We look for the share of Te replaced by Se that gives MgTe (wurtzite) an entropy at 298 K of 39.2 J/(K·mol of atoms), within 0.3 J/(K·mol of atoms). Each run is a PBEsol calculation in VASP. Runs were possible at a fixed set of settings only. These were 0, 25, 50, 75 and 100 %.

A first calculation at 25 % gives 37.9 J/(K·mol of atoms). That is too low. One run does not show which way to go, so we try 75 %. It gives 35.0 J/(K·mol of atoms). Draw a straight line through the last two points. It reaches the target near 3 %. At 0 %, the nearest option, the result is 39.2 J/(K·mol of atoms). That is within the tolerance, and the search ends.